Search among 11 crystals that contain aluminium for a mean nearest-neighbour distance of 2.7924 Å (tolerance 0.0300 Å). Each candidate run separately, PBE in SIESTA 5.4.2.

Known mean atomic mass for all candidates:

```
candidate          mean atomic mass (u)
Al3Ga2As3P2 (R3m)                 50.71
Al4As3P (Amm2)                    45.46
TaAl3 (P4/mmm)                    65.47
AlBN2 (R-3m)                      16.45
V2ZnAl (P4/mmm)                   48.56
Al3GaAs3P (Pm)                    50.80
Al3Ga2InP5N (Cm)                  42.01
Al3In3PN5 (P3m1)                  43.87
AlAuS2 (C2/m)                     72.02
AlGa3O6 (R3)                      33.21
Al2GaAs2N (P3m1)                  47.92
```

Guide for the search: in earlier results for crystals that contain aluminium, mean nearest-neighbour distance mostly rises with mean atomic mass, a higher mean atomic mass going with a larger mean nearest-neighbour distance.

1. Run 1, Al4As3P: mean nearest-neighbour distance 2.4468 Å.
2. Below target, so higher mean atomic mass next: TaAl3, mean atomic mass 65.47 u, gives 2.8030 Å.

Accepted as the crystal looked for. Total: two runs.